**The density of crystals that contain oxygen and the selection of a candidate**

Among 9 crystals that contain oxygen, the aim is to find one with a density of 9.30 g/cm³, within 0.20 g/cm³, calculating one candidate at a time with SevenNet-0 in SevenNet.

Listed below is the mean atomic mass of each candidate, which is already known.

```
candidate  structure  mean atomic mass (u)
Sr3ZrRuO7       I4mm                 47.26
Bi2SeO2       I4/mmm                105.79
MgZnCd2O4       Pmma                 47.31
La2AlInO6        R-3                 51.56
ZrRuPb2O6      Fm-3m                 70.27
Al2SiO5         Cmcm                 20.26
BaHf2SnO6       Pmm2                 70.90
Mg6ZnO7       I4/mmm                 23.09
Mg4HfGeO8       P3m1                 34.02
```

For crystals that contain oxygen, earlier results indicate that a higher mean atomic mass usually comes with a higher density. The search uses this as a guide.

1. First, La2AlInO6 is calculated, giving a density of 6.69 g/cm³.
2. Next comes BaHf2SnO6, chosen for its higher mean atomic mass of 70.90 u because the last result was too low, and it yields 7.97 g/cm³.
3. Since the value is too low, a crystal with a higher mean atomic mass is chosen next. This is Bi2SeO2, with 105.79 u, and it gives 9.21 g/cm³.

With this result inside the tolerance, the search among crystals ends after three runs.